The question is at which pressure the mean nearest-neighbour distance of Nb3Mo3C4 (P4mm) reaches 2.0984 Å, within 0.0007 Å. It is answered by PBEsol calculations in CP2K. Only the settings 0, 2.5, 5 and 7.5 GPa can be used for the runs.

The first run is made at 0 GPa, and 2.1039 Å is obtained. It is known that pressure usually brings the atoms closer together. With the current value too high, the search was therefore moved to 5 GPa, which gave 2.0963 Å. About 3.6 GPa is obtained as a linear estimate from the last two runs. 2.5 GPa is the nearest setting available, and 2.1000 Å is found there. The search ends without a setting inside the tolerance. Of the two neighbouring settings 2.5 GPa and 5 GPa, whose results enclose the target of 2.0984 Å, the closer one is 2.5 GPa, at 2.1000 Å. Linear interpolation between them places 2.0984 Å at about 3.6 GPa.